Target maximum zone-centre phonon frequency without LO shift: candidates from crystals that contain hafnium

We are looking for a crystal with a maximum zone-centre phonon frequency without LO shift of 758.1 cm⁻¹, give or take 20.0 cm⁻¹, among 13 crystals that contain hafnium. Each candidate is calculated in turn with PET-MAD-S 1.6, using UPET. Values of mean nearest-neighbour distance already calculated for the candidates:

```
candidate    structure  mean nearest-neighbour distance (Å)
Hf3Ge3N8            R3                                 1.89
Hf2Nb3N5          R-3m                                 2.21
Hf2TiC3         I4/mmm                                 2.23
Hf4AlN3       P6_3/mmc                                 2.33
HfSnC2           P-4m2                                 2.18
HfGeN2            C2/m                                 2.01
ZrHfO4           P-4m2                                 2.06
YHf2              R-3m                                 3.15
Hf4PdPt3Ge4      P-43m                                 2.64
HfInN2F          P-6m2                                 2.11
Zr2Hf2PC3         R-3m                                 2.35
ZrHfAs2P2           Pm                                 2.64
BaHfSb2S2         P4mm                                 2.81
```

Previous results suggest that, for crystals that contain hafnium, the maximum zone-centre phonon frequency without LO shift is mostly lower where the mean nearest-neighbour distance is larger. Candidates are picked with this in mind. A first run on Hf2Nb3N5 returns a maximum zone-centre phonon frequency without LO shift of 555.4 cm⁻¹. Since that is too low, Hf3Ge3N8 is run next for its smaller mean nearest-neighbour distance (1.89 Å). It gives 835.7 cm⁻¹. On a straight line through the last two results, the target would lie at a mean nearest-neighbour distance of roughly 1.98 Å. Among the remaining candidates HfGeN2 comes closest, with 2.01 Å. It gives 822.2 cm⁻¹. As the result is above the target, the next candidate should have a larger mean nearest-neighbour distance. HfInN2F, at 2.11 Å, comes out at 767.4 cm⁻¹. This crystal meets the target of 758.1 cm⁻¹, so no further candidates need checking.